Calculations with HSE06@PBE in GPAW, one candidate at a time, look for a band gap of 5.145 eV within 0.200 eV among 13 crystals of three elements. Structures were relaxed beforehand with PBEsol. Mean atomic mass, already known, for each candidate:

```
candidate	mean atomic mass (u)
LiNbO3 (R3)	29.6
HfSi2N4 (I-42d)	41.5
LiGaO2 (I4_1/amd)	27.2
SrMg2F6 (P-3m1)	27.8
SrIn2P2 (P6_3/mmc)	75.8
K2PdS2 (Immm)	49.7
Cs2PtH6 (Fm-3m)	51.9
WSb2O6 (Aea2)	58.2
NaGaSe2 (I4/mcm)	62.7
Si5PbN8 (R-3m)	32.8
YInO3 (P3m1)	50.3
KNbO3 (P4mm)	36.0
SnSeS (Imma)	76.6
```

For crystals of three elements, earlier results link a higher mean atomic mass mostly to a smaller band gap. The choice of candidates follows this. For SrIn2P2, the first candidate, band gap is 1.010 eV. Since the result falls short, the next pick has a lower mean atomic mass: HfSi2N4 at 41.5 u, yielding 4.520 eV. Linear estimate for mean atomic mass: about 35.4 u. Next KNbO3, the nearest remaining at 36.0 u: 3.484 eV. The result for KNbO3 runs against the rule of thumb, showing that more than mean atomic mass matters. The search continues. Since the target is undershot, the next candidate is LiGaO2, whose mean atomic mass is lower at 27.2 u, and it returns 5.067 eV. This crystal is the one looked for, and the search ends here.